This search looks for the pressure at which the minimum direct gap of GaAlN2 (P3m1) equals 4.873 eV, with a tolerance of 0.030 eV. The calculations are done with GLLB-SC in GPAW 26.7.0. The structures used here are those obtained by relaxation with PBEsol. Only the settings 0, 3, 6, 9 and 12 GPa can be computed.

The first run, at 0 GPa, gives 4.576 eV. A value too low at the extreme setting leaves settings on one side only. Of these, 3 GPa comes next. Its result is 4.723 eV. The last two runs, joined by a straight line, meet the target near 6.1 GPa. Of the available settings, 6 GPa is closest. It gives 4.856 eV. The target was 4.873 eV. This result is within the tolerance, so no further run is needed.

All runs are collected in the following table, in chronological order.

| pressure (GPa) | minimum direct gap (eV) |
|---|---|
| 0 | 4.576 |
| 3 | 4.723 |
| 6 | 4.856 |